One candidate at a time, the band gap is calculated with PBE in PySCF 2.15.1 until one of 11 crystals of space group Pm gives 2.8 eV within 0.1 eV. The crystal structures were relaxed beforehand with PBEsol.

Known in advance for all candidates: the mean atomic mass.

```
candidate     mean atomic mass (u)
Ga2In2SbAs3                  89.45
Cs2Ag4IBrCl4                 87.16
AlGa2InSb4                   96.04
ZrSiGeSnO8                   36.55
AlGaInAs3                    72.72
Zr2SiGeO8                    34.26
Si5Ge2C                      37.21
Al2Ga2Sb3As                  79.20
SiGe                         50.36
Al2In2Sb3As                  90.48
HfSi4GeN8                    33.97
```

Guide for the search: in crystals of space group Pm, earlier results pair a higher mean atomic mass mostly with a smaller band gap.

First candidate: SiGe, with a band gap of 0.3 eV. A lower mean atomic mass should raise the result. Candidate HfSi4GeN8 (33.97 u) gives 2.8 eV. This crystal meets the target within tolerance, found after two runs. End of search.